We search 13 films that contain tin for one with a surface energy of 0.29 J/m² (to within 0.04 J/m²), calculating candidates one by one with SevenNet-0 in SevenNet. For each candidate, the mean nearest-neighbour distance is already known from earlier calculations:

<table>
<tr><th>candidate</th><th>crystal structure</th><th>film</th><th>mean nearest-neighbour distance (Å)</th></tr>
<tr><td>Mg2SnO4(100)</td><td>Pbam</td><td>13.0 Å</td><td>2.03</td></tr>
<tr><td>MgSnAs2(110)</td><td>I-42d</td><td>6.5 Å</td><td>2.61</td></tr>
<tr><td>SiSn(100)</td><td>I-4m2</td><td>10.7 Å</td><td>2.82</td></tr>
<tr><td>Ni3Sn(10-10)</td><td>P6_3/mmc</td><td>9.1 Å</td><td>2.49</td></tr>
<tr><td>Cu2AgSn(010)</td><td>P2_1/m</td><td>9.0 Å</td><td>2.69</td></tr>
<tr><td>MgNi2Sn(110)</td><td>Heusler</td><td>10.8 Å</td><td>2.59</td></tr>
<tr><td>SnGeSiC(11-20)</td><td>P3m1</td><td>3.7 Å</td><td>2.04</td></tr>
<tr><td>IrSn(11-20)</td><td>NiAs type</td><td>8.1 Å</td><td>2.67</td></tr>
<tr><td>Li2Au3Sn(010)</td><td>C2/m</td><td>8.4 Å</td><td>2.74</td></tr>
<tr><td>Si3GeSnC3(11-20)</td><td>R3m</td><td>5.0 Å</td><td>1.93</td></tr>
<tr><td>Sn2TeSe(11-20)</td><td>R-3m</td><td>4.3 Å</td><td>2.83</td></tr>
<tr><td>SnS(010)</td><td>Pnma</td><td>6.0 Å</td><td>2.52</td></tr>
<tr><td>SnP(001)</td><td>rock salt</td><td>22.4 Å</td><td>2.73</td></tr>
</table>

Since earlier results for films that contain tin mostly pair a larger mean nearest-neighbour distance with a lower surface energy, we choose candidates accordingly. The first result, for IrSn(11-20), is 1.26 J/m². To bring the value down, the search moves to a larger mean nearest-neighbour distance and takes SiSn(100) (2.82 Å), which gives 0.25 J/m². The target is met by SiSn(100), with 0.25 J/m², after two runs.